Using PBE+D3(BJ) in VASP 6.6.1, I look for the strain along [1-100] under uniaxial stress at which the electronic permittivity of HfS2 (CdI2 type) equals 8.830, within 0.030. Runs are available at -2, -1, 0, +1 and +2 % and at no other setting.

My first run, at 0 %, gives 9.034. Too high, but from one point I do not know which way to move. A second run at -2 % gives 9.344. Drawing a straight line through the last two results, I expect the target near +1.3 %. I run the closest available setting, +1 %, and get 8.918. By a straight line through the two most recent points, the target lies at about +1.6 %. At +2 %, the closest setting I can use, I get 8.825. That is within the tolerance, which ends the search.